The goal is to find the share of S replaced by Te that brings the volume per atom of SiS2 (I-42d) to 35.05 Å³, with a tolerance of 0.60 Å³. Each run is a PBE calculation in VASP. Keep in mind that runs exist for 0, 25, 50, 75 and 100 % only.

Our first run is at 75 %. The result is 32.52 Å³.

The result is too low, but a single run cannot tell us which way to move. A second run at 100 % gives 35.43 Å³.

The result is within the tolerance, and the search is finished after two runs.

For exactly 35.05 Å³, interpolating between the runs gives a setting of about 96.7 %.